### Matching the mean nearest-neighbour distance of TaCr3CN3 (P3m1) to a target by changing the strain along [0001] under uniaxial stress

We search for the strain along [0001] under uniaxial stress that brings the mean nearest-neighbour distance of TaCr3CN3 (P3m1) to 2.052 Å ± 0.001 Å. All runs use PET-MAD-S 1.6 in UPET 0.3.1. Only the settings -1.6, -0.8, 0, +0.8 and +1.6 % can be used.

First run: -1.6 %, giving 2.042 Å.

The value so far is too low. Since stretching a crystal usually moves its atoms apart, the next setting is -0.8 %. It gives 2.045 Å.

From a straight line through the last two points, the target lies at about +1.07 %. The run at +0.8 % gives 2.051 Å.

This is within the tolerance, so the search ends.